The goal is to find which of 12 films with (110) faces that contain selenium has an ionisation energy of 4.840 eV, within 0.070 eV. The ionisation energy is calculated with r2SCAN in VASP, one candidate at a time. The table below lists the mean nearest-neighbour distance of each candidate. These values come from earlier calculations.

\begin{tabular}{lrrr}
\hline
candidate & crystal structure & film & mean nearest-neighbour distance (Å) \\
\hline
Pb3TeSe2(110) & P2/m & 3.8 Å & 2.8286 \\
Pb2TeSe(110) & P4mm & 9.5 Å & 2.9430 \\
CsYHgSe3(110) & Cmcm & 4.1 Å & 2.7549 \\
ZrSeS(110) & Imma & 5.3 Å & 2.4735 \\
Na2Se(110) & antifluorite & 14.5 Å & 2.8873 \\
SrMgSe2(110) & P4/mmm & 11.8 Å & 2.8020 \\
ZnCu2GeSe2S2(110) & Pmn2\_1 & 10.0 Å & 2.2772 \\
Pb2SeS(110) & P4/mmm & 6.0 Å & 2.7159 \\
BeSe(110) & zinc blende & 3.6 Å & 2.1296 \\
HgSe(110) & zinc blende & 17.4 Å & 2.6106 \\
GaAgSe2(110) & I-42d & 6.3 Å & 2.4132 \\
MgZnSe2(110) & I-42d & 4.1 Å & 2.4023 \\
\hline
\end{tabular}

We use a trend to guide the search. For films with (110) faces that contain selenium, earlier results link a larger mean nearest-neighbour distance to a lower ionisation energy in most cases.

1. The first candidate is ZrSeS(110). Its ionisation energy comes out as 6.026 eV.
2. The last result is above the target. So I looked for a larger mean nearest-neighbour distance. Na2Se(110) has a mean nearest-neighbour distance of 2.8873 Å and gives 4.798 eV.

This crystal meets the target. No further candidates need to be checked.